**Matching a set minimum direct gap for LiI (rock salt) by varying the biaxial strain in the (001) plane**

To find the biaxial strain in the (001) plane giving LiI (rock salt) a minimum direct gap of 5.46 eV (tolerance 0.01 eV), a series of HSE06@PBE calculations was carried out in GPAW. The crystal structures were relaxed beforehand with PBEsol. The settings open to calculation are limited to -3, -2, -1 and 0 %.

The initial calculation, at -1 %, returns 5.49 eV. The value is above the target. One run alone does not indicate the direction, so a second is made at -2 %, giving 5.53 eV. The last two runs, joined by a straight line, reach the target at approximately -0.2 %. The next run is therefore at 0 %, which gives 5.46 eV. As this is within the tolerance around the target, the search ends.